# SrSnO3 (I4/mcm): setting reflectance at 589 nm by pressure

Target for SrSnO3 (I4/mcm): reflectance at 589 nm of 14.0 %, tolerance 0.1 %. The setting varied is pressure. Calculations use PBEsol in GPAW. We can compute at 0, 1.5, 3 and 6 GPa, and at no setting in between.

The first calculation, at 0 GPa, returns 14.6 %. Too high on the first run, which already used an extreme setting. The search can only continue on the opposite side. 1.5 GPa gives 14.2 %.

The step went the right way but too little. At 3 GPa the result is 13.9 %. The target is met within tolerance after three runs. No further runs. For exactly 14.0 %, interpolation gives about 2.50 GPa.